Using SevenNet-0 in SevenNet 0.13.0, candidates from 11 crystals that contain nitrogen are calculated one after another to find a shear modulus of 29.33 GPa, within 4.00 GPa.

Each candidate's volume per atom, known from earlier calculations, appears in the following table.

```
candidate    structure  volume per atom (Å³)
Zr4CN             P2/c                 17.24
HfTi3CN3          P4mm                 10.38
TiNb3N4          P-6m2                 10.85
HfTiNbN3          P3m1                 10.80
AlGa4PN4          Imm2                 13.27
Zr3Si3N8          R-3m                 11.10
V6CN2             P312                 10.62
AlGa4P4N            Cm                 19.12
Sc3GaN4         P4/mmm                 11.04
Ca2MgSbN        P4/mmm                 20.99
Zr3Hf2Ti2N7       C2/m                 11.39
```

In earlier results for crystals that contain nitrogen, the shear modulus is mostly lower where the volume per atom is larger. This is used to choose the next candidate.

Starting with Zr4CN, the calculation gives 49.07 GPa.

Too high. Next comes AlGa4P4N, whose volume per atom is larger, at 19.12 Å³, and its result is 29.44 GPa.

With this result, the crystal sought has been found.